Using SIESTA with LDA, a series of runs for MgGeO2 (Amm2) was made to locate the pressure that gives a density of 5.13 g/cm³ to within 0.03 g/cm³. Runs are restricted to 0, 5, 10 and 15 GPa.

The search begins at 0 GPa, where the result is 4.71 g/cm³. Given that pressure raises the density, and that the value so far is too low, the next setting is 10 GPa. It gives 5.14 g/cm³. The result meets the target of 5.13 g/cm³ within the tolerance, which ends the search.